Among 12 crystals that contain zirconium, we look for one with a mean nearest-neighbour distance of 2.55 Å within 0.04 Å, calculating candidates one at a time with LDA in CP2K. Each candidate's mean atomic mass, already known, is listed in the table.

| candidate | structure | mean atomic mass (u) |
|---|---|---|
| Zr2CN | R-3m | 52 |
| ZrTe2 | Cmc2_1 | 115 |
| ZrSi3O8 | Fmm2 | 25 |
| ZrTiAl6 | P4/nmm | 38 |
| ZrTiSi2Ge2 | F222 | 57 |
| ZrSnS4 | C2/m | 56 |
| ZrGeO4 | Cmmm | 38 |
| Zr2I3Br3 | Pm | 100 |
| ZrTiGe2O6 | I4mm | 38 |
| ZrTe2 | Pa-3 | 115 |
| ZrAl3 | I4/mmm | 43 |
| ZrTiN2Cl2 | Pmm2 | 40 |

For crystals that contain zirconium, earlier results indicate that the mean nearest-neighbour distance is mostly larger where the mean atomic mass is higher. This guides the choice.

1. The first candidate, ZrGeO4, gives 1.92 Å.
2. This is too low, so a crystal with a higher mean atomic mass follows: Zr2I3Br3 (100 u), which gives 2.74 Å.
3. Since the result is too high, we turn to a lower mean atomic mass and take ZrTiSi2Ge2 (57 u). It gives 2.61 Å.
4. A lower mean atomic mass should lower the result, so Zr2CN (52 u) is calculated next, giving 2.29 Å.
5. A higher mean atomic mass should raise the result, so ZrSnS4 (56 u) is calculated next, giving 2.53 Å.

This result is within tolerance of the target, so this is the crystal sought.